The maximum zone-centre vibration frequency of HfSnO4 (P-42_1m) as a function of share of O replaced by S: locating a target value

This protocol describes a search for the share of O replaced by S at which the maximum zone-centre vibration frequency of HfSnO4 (P-42_1m) equals 672.72 cm⁻¹ within 2.00 cm⁻¹. All runs use SevenNet-l3i5 in SevenNet 0.13.0. The runs can only be carried out at the following settings: 25, 62.5, 75 and 100 %.

The first run, at 75 %, gives 639.83 cm⁻¹. The result lies below the target. Since one run gives no direction, we probe at 100 % and get 380.02 cm⁻¹.

Wrong direction. A run on the other side, at 62.5 %, gives 672.34 cm⁻¹. With this, the target of 672.72 cm⁻¹ is met within the tolerance, and the search stops.

The table below lists every run described above, in the order in which it was made.

\begin{tabular}{lr}
\hline
share replaced (\%) & max. vibration at Γ (cm⁻¹) \\
\hline
75 & 639.83 \\
100 & 380.02 \\
62.5 & 672.34 \\
\hline
\end{tabular}